Which of 15 crystals of four elements had a formation energy of -3.26 eV/atom, within 0.10 eV/atom? To find out, we calculated the formation energy of one candidate at a time, using PBE in VASP.

The mean nearest-neighbour distance of each candidate was already known from earlier calculations. We listed these values in the table below.

```
candidate             mean nearest-neighbour distance (Å)
Lu4ZrSe4O4 (C2/m)                                    2.35
Al4SbAs2P (P-42m)                                    2.47
La2TiFeO6 (P4/mmm)                                   2.10
In2NiCu2Ag (P-6m2)                                   2.62
ZrHfTi2O8 (I-4m2)                                    1.86
SnPb3Te2Se2 (I4/mmm)                                 3.16
TaVSiC (R3m)                                         2.23
Mg3ZnHg2S6 (P3m1)                                    2.46
Mg2ScVO6 (Cc)                                        1.90
NaLaSn2O6 (I-42m)                                    2.17
LaAl2BiO6 (I-42m)                                    2.04
Li2AlAuN2 (Pmn2_1)                                   2.04
TiCrCN (Pmmm)                                        2.09
ZrHfTi4N6 (P3m1)                                     2.17
LaScAl2O6 (R32)                                      1.98
```

Our choice was guided by earlier results for crystals of four elements. In those, a larger mean nearest-neighbour distance had mostly come with a higher formation energy.

The search started with Lu4ZrSe4O4. The calculation gave -2.71 eV/atom.

Too high. We moved to a crystal with a smaller mean nearest-neighbour distance and chose NaLaSn2O6, at 2.17 Å. Its result was -2.09 eV/atom.

Against the rule of thumb, NaLaSn2O6 took us further from the target. This showed that the mean nearest-neighbour distance alone did not decide the result, and the search went on. Since the value was too high, the next candidate needed a smaller mean nearest-neighbour distance. We took ZrHfTi2O8 (1.86 Å), which gave -3.19 eV/atom.

That was close enough: ZrHfTi2O8 gave -3.19 eV/atom. We needed three runs to find it.